Searching sheets that contain tellurium for a chosen interlayer binding energy

The question is which of 11 sheets that contain tellurium has an interlayer binding energy of 0.25 J/m², within 0.02 J/m². The interlayer binding energy is calculated for one candidate at a time with PBE+D3(BJ) in VASP 6.6.1.

Earlier calculations provide the layer spacing for all candidates. The table gives them.

```
candidate                           form  layer spacing (Å)
Ce2TeI2            turned 180°, I over I             11.668
PtTeSe              parallel, Te over Te              5.003
Pt2TeS               parallel, S over Pt              6.845
InSbTeSe2           parallel, Te over Se             10.383
BiSbTeSe2        turned 180°, Se over Sb              9.821
MnBi2Te4            parallel, Te over Te             14.594
PtTe2      parallel, Te over a deeper Te              5.187
MoTeS          parallel, S over a hollow              6.495
Pt2TeSe             parallel, Se over Pt              6.875
SiTe2               parallel, Te over Si              6.583
SnTeSe           turned 180°, Te over Te              5.981
```

For sheets that contain tellurium, the layer spacing and the interlayer binding energy tend to move in opposite directions. A larger layer spacing usually means a lower interlayer binding energy. The search uses this pattern.

1. The search starts with PtTe2. The result is 0.72 J/m².
2. The target is lower. Hence Ce2TeI2 is tried, whose layer spacing is larger at 11.668 Å. Its value is 0.18 J/m².
3. The last two results, joined by a straight line, suggest a layer spacing of about 10.828 Å. Among those left, InSbTeSe2 (10.383 Å) is closest, and it gives 0.25 J/m².

With this result the search is complete after three runs. This crystal is the answer.